This section looks at the density of In4Se3S3 (R32). We look for the biaxial strain in the (10-10) plane where it equals 5.472 g/cm³, within 0.009 g/cm³. All runs use r2SCAN in the unnamed plane-wave code. The runs are limited to -3.6, -2.4, -1.2 and 0 %.

We begin with a run at -1.2 %. It gives 5.537 g/cm³. It is known that stretching a crystal usually lowers its density. The current value is too high, so the next setting was 0 %. This run gave 5.474 g/cm³. This is within the tolerance, and the search is finished.